**KLaRu2O6 (P4/mmm): the biaxial strain in the (001) plane that gives the wanted volume per atom**

For KLaRu2O6 (P4/mmm), the biaxial strain in the (001) plane giving a volume per atom of 12.27 Å³ (within 0.02 Å³) is determined by a series of SevenNet-0 runs in SevenNet. Calculations are available for -2.25, -1.5, -0.75 and 0 % only.

The first calculation, at 0 %, results in 12.58 Å³.

It is known that stretching a crystal usually gives it more volume. As the current value is too high, −0.75 % is run next and gives 12.48 Å³.

Linear estimation from the last two results gives about −2.33 %. At −2.25 %, the nearest setting available, 12.28 Å³ is obtained.

The target is thus met within the tolerance after three runs.